So, for Si5GeN8 (Pm): which biaxial strain in the (010) plane brings its band gap to 3.950 eV, to within 0.020 eV? We'll work it out with LDA, using GPAW 26.7.0. The runs are limited to -2.4, -1.6, -0.8 and 0 %, with nothing in between.

We start at 0 % and get 4.074 eV.

Too high on the first try, and that was at the end of the range, so there is nothing further in that direction. We go to −0.8 %, which comes out at 3.959 eV. That lands inside the tolerance around the target of 3.950 eV, so we stop.